The in-plane stress of Bi2O3 (P2_1/c) is to reach -2.146 GPa within 0.400 GPa. The biaxial strain in the (010) plane needed is found by calculations with PBEsol in VASP. Only the settings -3, -1.5, +1.5 and +3 % are available for runs.

Starting at -3 %, the result is -4.617 GPa.
The value so far is too low. Since more stretching needs more tensile stress, the next setting is +1.5 %, which gives 2.006 GPa.
A straight line through the last two runs reaches the target at about -1.3 %. The nearest available setting, -1.5 %, gives -2.228 GPa.
The search is complete after three runs, as this result lies within tolerance.